I want to know at which strain along [100] under uniaxial stress the mean nearest-neighbour distance of GeSnO4 (Cmmm) reaches 1.918 Å, within 0.001 Å. I answer this with rigid-ion Morse calculations in LAMMPS 22 Jul 2025. The available runs cover 0, +0.5, +1 and +1.5 % and nothing in between.

My first calculation is at 0 %. It gives 1.914 Å.

With the value too low, I used what is known from physics: stretching a crystal usually moves its atoms apart. That pointed me to +0.5 %, and the run gave 1.918 Å.

That is close enough, so no further runs were needed.